**Finding the number of layers that gives MoS2 (P6_3/mmc) a target band gap**

The goal is the number of layers that brings the band gap of MoS2 (P6_3/mmc) to 1.86 eV, within 0.05 eV. We calculate with rSCAN in VASP 6.6.1. All structures use geometries that PBE+D3(BJ) relaxed beforehand. For this question, the data set offers runs at 1, 2, 3 and 5 layers and nowhere else.

Starting at 5 layers, the calculation gives 0.97 eV.

A value that is too low at the outermost setting leaves only one direction open. The search therefore tries 2 layers next and obtains 1.32 eV.

The value moves toward the target without reaching it. We continue to 1 layer and obtain 1.88 eV.

This lies within the tolerance, so the search stops.